I looked for the pressure at which TaVSe5 (I4mm) has a lattice parameter c of 10.2499 Å, allowing 0.0700 Å either way, using PBEsol in the unnamed plane-wave code. As it stands, we can compute results at 0, 1.5, 3 and 4.5 GPa and at no other settings.

At 3 GPa, the first calculation gave 10.9378 Å. With the result too high, I relied on the fact that pressure usually shortens the lattice parameters. That points towards 4.5 GPa, which gave 10.2727 Å. As this is within the tolerance, no further runs were needed. The search took two runs in total.